# Finding a wanted transverse speed of sound among crystals that contain arsenic

Among 13 crystals that contain arsenic, I wanted to find one with a transverse speed of sound of 2.8 km/s, allowing 0.1 km/s. Rather than calculating all of them, I computed the transverse speed of sound with PBEsol in the unnamed plane-wave code for one candidate after another. Earlier calculations provide the mean nearest-neighbour distance of every candidate, and I collect them here.

| candidate | structure | mean nearest-neighbour distance (Å) |
|---|---|---|
| BaHfAs2 | R-3m | 2.8529 |
| Ba2Ag2BiAs | P-6m2 | 2.9917 |
| Ti2V2Si4As3P | I4mm | 2.5146 |
| Ga6SbAs2P3 | Pm | 2.3929 |
| B4AsP3 | Cm | 1.9640 |
| LiAsSe2 | R-3m | 2.6972 |
| AlGaIn2Sb3As | Cm | 2.5994 |
| K4CdAsP | R3m | 2.9248 |
| Al3Ga2As5 | R3m | 2.4537 |
| Ga3AsPN | P3m1 | 2.1789 |
| Al2AsP | R3m | 2.3918 |
| Y2TaAs3O | Immm | 2.4508 |
| Al4Ga2Sb3As2P | Pm | 2.4933 |

For crystals that contain arsenic, previous results indicate that the transverse speed of sound is mostly lower when the mean nearest-neighbour distance is larger. This tells me which candidate to take next. The first candidate is Ba2Ag2BiAs, with a transverse speed of sound of 1.9 km/s. This is too low, so I turned to a crystal with a smaller mean nearest-neighbour distance: BaHfAs2, whose mean nearest-neighbour distance is 2.8529 Å. It gives 2.3 km/s. From the last two results, a linear estimate gives a mean nearest-neighbour distance of about 2.6794 Å for the target. The candidate left with the closest mean nearest-neighbour distance is LiAsSe2 (2.6972 Å), and it gives 2.5 km/s. The straight line through the previous two points meets the target at a mean nearest-neighbour distance near 2.4637 Å. I chose Al3Ga2As5, at 2.4537 Å, as the nearest remaining candidate and found 3.1 km/s. On a linear estimate, the target corresponds to a mean nearest-neighbour distance of about 2.5755 Å. Among the candidates not yet tried, AlGaIn2Sb3As is closest with 2.5994 Å. Its result is 2.2 km/s. A straight line through the last two results puts the target at a mean nearest-neighbour distance of about 2.5023 Å. Of the remaining candidates, Al4Ga2Sb3As2P comes nearest, at 2.4933 Å, and it gives 2.8 km/s. I stop here, since this crystal meets the target of 2.8 km/s.